BaO2 (I4/mmm), minimum direct gap. Want 2.123 eV, within 0.004 eV. Will scan strain along [001] under uniaxial stress. PBEsol calculations in Quantum ESPRESSO. The available settings are -0.75, 0, +0.75 and +1.5 %. Nothing in between can be run.

Started at 0 %. Result: 2.094 eV. Too low. One run does not show which way to go. Second run at +0.75 %: 2.122 eV. Close enough to 2.123 eV. Search done after two runs.